Problem: at which biaxial strain in the (0001) plane does the mean nearest-neighbour distance of ZrHf2Cr2N5 (R3m) reach 2.1875 Å, to within 0.0007 Å? We answer this with MACE-MPA-0 calculations in MACE. Keep in mind that calculations are available only at 0, +0.5, +1 and +1.5 %, so the answer has to be one of these settings.

We start at 0 % and obtain 2.1736 Å.

So far the result is too low. Recall that stretching a crystal usually moves its atoms apart. Following that, we try +0.5 % next and obtain 2.1782 Å.

A straight line through the last two runs reaches the target at about +1.51 %. The nearest available setting is +1.5 %, which gives 2.1877 Å.

This is within the tolerance, so the search stops here.